This search covers 12 crystals that contain cobalt. The target is a volume per atom of 18.43 Å³, within 0.30 Å³, calculated with PBE in VASP for one candidate at a time. For all candidates the mean atomic mass is known in advance, as listed here.

| candidate | structure | mean atomic mass (u) |
|---|---|---|
| Fe3Co | Fm-3m | 57 |
| Ta2Co3Ru3 | Pmmm | 105 |
| Nb4Fe5Co3 | P6_3/mmc | 69 |
| MnCoBi2Sb2 | Pm | 129 |
| MnCoAs6P2 | P-31c | 63 |
| CoPd3Te2S2 | P3m1 | 87 |
| FeCoNi2 | Cmmm | 58 |
| Co2CuAg | P3m1 | 72 |
| Ta2NbCo3Ge3 | Ima2 | 94 |
| Ta6Co16Ge7 | Fm-3m | 87 |
| TaCoC2 | Pnma | 66 |
| Nd2YCo6Pb3 | P6_3/mmc | 113 |

Within crystals that contain cobalt, earlier data show that crystals with a higher mean atomic mass mostly also have a larger volume per atom. This is used to direct the search.

The calculation for Ta2NbCo3Ge3, the first candidate, gives a volume per atom of 14.27 Å³. This is too low, so a crystal with a higher mean atomic mass is taken next: Nd2YCo6Pb3, whose mean atomic mass is 113 u. It gives 18.61 Å³. The crystal therefore meets the requirement, and the search stops after two runs.